### How to search crystals of four elements for a target maximum zone-centre phonon frequency without LO shift

The task is to pick, from 16 crystals of four elements, a crystal whose maximum zone-centre phonon frequency without LO shift is 99.10 cm⁻¹, give or take 20.00 cm⁻¹. Each candidate is calculated in turn with SevenNet-0, using SevenNet.

To guide the search, we can use the mean atomic mass, which is known for all candidates. Here it is:

```
candidate	structure	mean atomic mass (u)
Al3Ga4InN8	Cm	36.67
BaAl2SnO6	P4/mmm	40.60
Hg3Pb3Te5S	Pmmm	157.79
TiTaNbN3	Imm2	60.62
Sr2Zr2Se3O3	Pmmm	64.26
AlInCu2O4	R-3m	41.61
ZrHfVN3	P3m1	60.45
KNb2BiO6	I-42m	52.99
ZrTaPb2O6	P4/mmm	78.26
CaZr2PbO6	P4mm	52.57
TiFeCoNi	P4mm	55.33
Cu2HgSnO4	I-42m	63.80
MgTiB2O6	R-3	18.98
TiMoSi2Ge2	F222	57.54
MgZr2PbO6	R3m	50.99
Ca2CoReO6	I4/m	42.13
```

Among crystals of four elements, a higher mean atomic mass mostly goes together with a lower maximum zone-centre phonon frequency without LO shift, as earlier results show. This gives us a useful hint for choosing the next candidate.

First we take ZrTaPb2O6, for which the maximum zone-centre phonon frequency without LO shift is 603.06 cm⁻¹.

Since the value exceeds the target, the next candidate should have a higher mean atomic mass. The calculation for Hg3Pb3Te5S, whose mean atomic mass is 157.79 u, gives 107.66 cm⁻¹.

Because this result is within the tolerance, this crystal is the one we were looking for.